**Selection of a crystal with a given shear modulus from crystals of space group Fd-3m**

This search determines which of 15 crystals of space group Fd-3m reaches a shear modulus of 100.4 GPa within 4.0 GPa. The shear modulus is obtained with PBEsol in VASP, for one candidate per run. Earlier calculations give the following values of formation energy for the candidates.

```
candidate	formation energy (eV/atom)
AgPO3	-1.30
Al2Si2O7	-2.75
Ni3N4	0.47
ZrS2	-1.57
Sc2Ti2O7	-3.30
Nb2Cd2O7	-2.19
Ni3O4	-0.89
V2Cd2O7	-1.93
Si3N4	-1.18
CsAlS2	-1.07
LiCd	-0.27
Cd2Sb2O7	-1.44
Pt3S4	-0.37
CsAlSe2	-0.82
TiS2	-1.34
```

Selection rule, valid for crystals of space group Fd-3m: a higher formation energy mostly indicates a lower shear modulus, according to earlier results.

1. Run 1, TiS2: 31.4 GPa.
2. To raise the result, Nb2Cd2O7 is chosen, whose formation energy is lower (−2.19 eV/atom). Its value is 80.5 GPa.
3. A straight line through the last two results puts the target at a formation energy of about −2.53 eV/atom. Of the remaining candidates, Al2Si2O7 (−2.75 eV/atom) comes nearest. It gives 98.2 GPa.

Al2Si2O7 meets the target with 98.2 GPa. The search required three runs.